### Matching a required ionisation energy within films that contain tellurium

Which of 12 films that contain tellurium has an ionisation energy of 5.1 eV, within 0.1 eV? The ionisation energy is calculated with HSE06@PBE in GPAW 26.7.0, one candidate at a time. Structural relaxation was carried out in advance with PBE.

Values of the band gap are available for all candidates from earlier calculations. They are set out in the following table.

| candidate | crystal structure | film | band gap (eV) |
|---|---|---|---|
| GeSn2Te2Se(010) | P2_1/m | 6.5 Å | 0.946 |
| Ge2TeS(010) | Cm | 4.0 Å | 1.675 |
| Cd3TeSeS(010) | Imm2 | 6.6 Å | 1.910 |
| Na2Te(110) | antifluorite | 7.8 Å | 2.572 |
| CdPbTeSe(11-20) | R3m | 4.4 Å | 2.694 |
| ZnCdTeSe(11-20) | P3m1 | 4.4 Å | 3.109 |
| MgZnCdTe3(11-20) | P3m1 | 9.1 Å | 2.474 |
| Cd3Te2S(100) | I-4m2 | 6.8 Å | 1.860 |
| GaTlTeSe(100) | P4/mbm | 4.2 Å | 1.427 |
| Zn3Te2S(010) | Cm | 18.9 Å | 1.921 |
| Ge2SnTe2Se(010) | Cm | 6.3 Å | 1.225 |
| Cd4Te3Se(010) | Cm | 4.6 Å | 2.835 |

Among films that contain tellurium, those with a larger band gap have mostly been found to have a higher ionisation energy as well. The choice is guided accordingly. The first candidate is GaTlTeSe(100), and its ionisation energy comes out as 5.7 eV. Too high a value calls for a smaller band gap, and GeSn2Te2Se(010), with 0.946 eV, is calculated next, yielding 4.8 eV. A straight line through the last two results puts the target at a band gap of about 1.106 eV. Of the remaining candidates, Ge2SnTe2Se(010) comes nearest (1.225 eV) and gives 5.1 eV. This is the crystal that was sought, and the search ends after three runs.